Our target is a band gap of 0.25 eV for Al4SbAsP2 (Pmm2), with a tolerance of 0.01 eV. The setting we vary is the strain along [001] under uniaxial stress, and each run uses PBEsol in VASP 6.6.1. The available settings are -1.5, 0, +1.5 and +3 %. Calculations at any other setting cannot be requested.

At 0 %, the first calculation gives 0.43 eV. This is above the target, and one run does not show which way to go, so a second run is made at +3 %. It gives 0.25 eV. Since this is close enough to 0.25 eV, within the tolerance, no further runs are needed. The search took two runs in total.